Finding the biaxial strain in the (0001) plane that gives GaInSb2 (P3m1) a chosen density

Let me now determine at which biaxial strain in the (0001) plane the density of GaInSb2 (P3m1) equals 5.443 g/cm³ to within 0.020 g/cm³. I calculate it with WC, running SIESTA. The runs I have available cover -2, -1, 0, +1 and +2 % and nothing in between.

My first calculation is at 0 %. It gives 5.529 g/cm³.
The current result is too high. I use the fact that stretching a crystal usually lowers its density, so +1 % is the natural next step. It gives 5.448 g/cm³.
That meets the target 5.443 g/cm³ within the tolerance, and I stop.